Looking among crystals that contain strontium for a given effective electron mass

We want to find, among 14 crystals that contain strontium, a crystal whose effective electron mass is 0.487 mₑ, allowing 0.020 mₑ. The effective electron mass is calculated for one candidate after another with PBE+D3(BJ) in VASP. The table below gives the minimum direct gap of the candidates, as found in earlier calculations.

| candidate | structure | minimum direct gap (eV) |
|---|---|---|
| K4SrSe2F2 | P4/mmm | 1.31 |
| Rb4SrSe2F2 | P4/mmm | 1.21 |
| SrI2 | fluorite | 3.08 |
| SrPbF4 | P4/nmm | 4.21 |
| Na4SrSe2F2 | P4/mmm | 1.51 |
| SrCa2SnF8 | P4mm | 3.86 |
| SrZrI2O2 | P4mm | 2.08 |
| SrHgPBr | Pmm2 | 0.92 |
| Sr3Ga2Cl2O5 | I4/mmm | 2.47 |
| Sr2I3Br | P3m1 | 3.99 |
| SrLi4Se2F2 | P4/mmm | 1.58 |
| SrSnO2 | P4mm | 1.24 |
| SrO | P4/nmm | 3.23 |
| Sr2SnPbF8 | P4mm | 3.43 |

We are guided by earlier results for crystals that contain strontium, in which those with a larger minimum direct gap mostly show a larger effective electron mass.

For Sr2I3Br, the first candidate, the effective electron mass is 0.735 mₑ.

That is too high, so we turn to a crystal with a smaller minimum direct gap: Sr3Ga2Cl2O5, whose minimum direct gap is 2.47 eV. It gives 0.318 mₑ.

If we draw a straight line through the last two results, the target falls at a minimum direct gap of roughly 3.09 eV. The closest candidate left is SrI2, at 3.08 eV, which yields 0.526 mₑ.

Let us take stock. The results so far, read together with the guiding rule, place the wanted minimum direct gap between 2.47 eV and 3.08 eV, with 0.487 mₑ as the aim. No candidate we have not yet tried falls inside that window, so the search stops here. The nearest we came was 0.526 mₑ, for SrI2.